We have 13 crystals of two elements and want one with a volume per atom of 14.8 Å³, within 0.6 Å³. The volume per atom is calculated for one candidate at a time, with revPBE+D3(BJ) using VASP.

The following table lists the candidates together with their mean atomic mass, which is already known.

| candidate | structure | mean atomic mass (u) |
|---|---|---|
| La2O3 | P-3m1 | 65.2 |
| CdS | rock salt | 72.2 |
| ZrS2 | CdI2 type | 51.8 |
| SiO2 | P4_12_12 | 20.0 |
| PbS | WC type | 119.6 |
| TlBi2 | P6/mmm | 207.4 |
| TiAl | CsCl type | 37.4 |
| TiSi2 | Fddd | 34.7 |
| SnO2 | P4_2/mnm | 50.2 |
| TiN | rock salt | 30.9 |
| InAs | rock salt | 94.9 |
| Ni2Si | Pnma | 48.5 |
| GaP | zinc blende | 50.3 |

Earlier results for crystals of two elements show that those with a higher mean atomic mass mostly have a larger volume per atom, and this guides the choice of candidates.

For the first candidate, PbS, the volume per atom is 26.0 Å³. Too high. TiN, with a lower mean atomic mass of 30.9 u, comes next. It yields 9.2 Å³. Joining the last two results with a straight line points to a mean atomic mass near 60.5 u. The closest remaining candidate is La2O3, at 65.2 u, which yields 16.2 Å³. A straight line through the last two results puts the target at a mean atomic mass of about 58.3 u. Of the remaining candidates, ZrS2 comes nearest, with 51.8 u, and gives 20.9 Å³. With ZrS2, the value moved away from the target rather than towards it. The mean atomic mass alone does not decide the outcome, so the search goes on. With the result too high, I selected TiSi2, which has a lower mean atomic mass of 34.7 u. It yielded 13.2 Å³. A linear estimate from the two most recent results suggests a mean atomic mass of roughly 38.3 u. The closest candidate left is TiAl, at 37.4 u, which yields 15.1 Å³. This crystal therefore meets the target, and the search stops after six runs.